The task is to find the strain along [001] under uniaxial stress at which the uniaxial stress of BaSrZr2O6 (Pmm2) reaches -3.485 GPa, within 0.700 GPa. This is determined by calculations with PBEsol in the unnamed code. Runs are limited to -3, -1.5, +1.5 and +3 %.

A first calculation at +3 % yields 4.269 GPa.

More stretching needs more tensile stress, and the value so far is too high. The next run accordingly uses -1.5 % and yields -3.818 GPa.

The result is within the tolerance, so no further runs are needed. Total: two runs.